The goal is a lattice parameter a of 13.71 Å for GaIn2Sb3 (Cc), with a tolerance of 0.03 Å. We vary the share of In replaced by Al and calculate each case with PBE in CP2K 2026.2. Only a fixed set of settings can be run: 0, 25, 75 and 100 %.

At 75 %, the starting point, the value comes out as 13.32 Å. We are below the target so far. To learn which way to go, we calculate at 100 % as well, which gives 13.19 Å.

From the last two points, a straight line predicts the target at roughly 0 %. At 0 %, the nearest available setting, we get 13.78 Å. Since the target falls between the values at 0 % and 75 %, we try 25 %, a setting in between. The result is 13.62 Å. The search ends without a match. The results for 0 % and 25 % bracket 13.71 Å, yet neither falls within the tolerance. We keep 0 % as the closest, at 13.78 Å. A linear estimate places the target near 11 %.